Among 10 crystals of space group Cm that contain selenium, one with a density of 6.481 g/cm³ within 0.080 g/cm³ is the goal. We compute the density candidate by candidate with LDA in VASP.

Each candidate's mean atomic mass is known in advance, as the following table shows.

\begin{tabular}{lr}
\hline
candidate & mean atomic mass (u) \\
\hline
Be6TeSe5 & 48.0 \\
Li2MgSiSe3S & 41.9 \\
Al2GaInSe6 & 71.2 \\
Mo2SeS3 & 61.2 \\
LiAsSe2 & 60.0 \\
Ge2Sb2Se3S2 & 76.6 \\
ZnHg3Te2SeS & 129.2 \\
Sc5SbTe5Se4 & 86.7 \\
Zn3SeS2 & 56.5 \\
GaInSe3 & 84.3 \\
\hline
\end{tabular}

The search draws on a trend among crystals of space group Cm that contain selenium: in earlier results, those with a higher mean atomic mass mostly show a higher density.

We begin with LiAsSe2 and obtain 5.010 g/cm³.

The result falls short of the target. We turn to a crystal with a higher mean atomic mass, Sc5SbTe5Se4 with 86.7 u, and obtain 5.460 g/cm³.

Too low, so we pick a crystal with a higher mean atomic mass. The choice is ZnHg3Te2SeS, at 129.2 u, which gives 7.632 g/cm³.

This search ends without success. Judging by the guiding rule and the results to date, the wanted crystal should show a mean atomic mass from 86.7 u to 129.2 u. The candidates not yet tried all lie outside that interval. The closest value comes from Sc5SbTe5Se4: 5.460 g/cm³.